To find which of 12 films with (100) faces reached an ionisation energy of 4.83 eV, within 0.06 eV, candidates were calculated singly with r2SCAN in VASP.

Previous calculations supplied the starting point, namely the mean nearest-neighbour distance of each candidate, listed here.

\begin{tabular}{lrrr}
\hline
candidate & crystal structure & film & mean nearest-neighbour distance (Å) \\
\hline
MgZn3CdSe5(100) & Imm2 & 8.2 Å & 2.45 \\
NbVO4(100) & P-42\_1m & 9.4 Å & 1.90 \\
CaLaAlO4(100) & I4mm & 7.4 Å & 2.01 \\
CdSb2(100) & Pna2\_1 & 5.7 Å & 2.80 \\
LiGaO2(100) & Pna2\_1 & 8.1 Å & 1.81 \\
AlIn2SbAs2(100) & Imm2 & 6.5 Å & 2.59 \\
SrBrF(100) & P4/nmm & 8.3 Å & 2.66 \\
KMgBi(100) & P4/nmm & 9.7 Å & 3.11 \\
CdPb2S3(100) & Immm & 8.0 Å & 2.58 \\
GaIn2Sb3(100) & Imm2 & 6.8 Å & 2.72 \\
SiGeO4(100) & Cmmm & 9.2 Å & 1.77 \\
Al3Ga2Sb5(100) & Imm2 & 4.4 Å & 2.61 \\
\hline
\end{tabular}

Among films with (100) faces, a larger mean nearest-neighbour distance had mostly gone together with a lower ionisation energy in earlier results. The search made use of this. The search began with CdSb2(100), which gave 4.76 eV. The result fell short, so a crystal with a smaller mean nearest-neighbour distance came next. GaIn2Sb3(100), at 2.72 Å, gave 4.80 eV. This crystal met the target, and the search ended there.